Question: which of 11 crystals of three elements has a transverse speed of sound of 2.4 km/s, within 0.1 km/s? The transverse speed of sound is calculated for one candidate at a time with LDA in GPAW.

Candidates with their known mean atomic mass:

| candidate | mean atomic mass (u) |
|---|---|
| ZnCdO2 (P-4m2) | 52.45 |
| HfPdGe (half-Heusler) | 119.18 |
| CsLi3Br4 (Pm-3m) | 59.17 |
| BaPd2P2 (I4/mmm) | 82.42 |
| TaNbAs2 (Imm2) | 105.92 |
| BaMg2Bi2 (P-3m1) | 120.78 |
| KSnP (P6_3mc) | 62.93 |
| CdHgS2 (P-4m2) | 94.28 |
| AlBP2 (R3m) | 24.93 |
| LiYS2 (R-3m) | 39.99 |
| TiAl2B6 (R-3m) | 18.52 |

Earlier results for crystals of three elements show that a higher mean atomic mass mostly goes with a lower transverse speed of sound. This guides the choice of the next candidate. For LiYS2, calculated first, the result is 3.2 km/s. The result is too high. The next candidate is KSnP, with a higher mean atomic mass of 62.93 u. It gives 2.4 km/s. That matches the target within tolerance. The search ends with this crystal.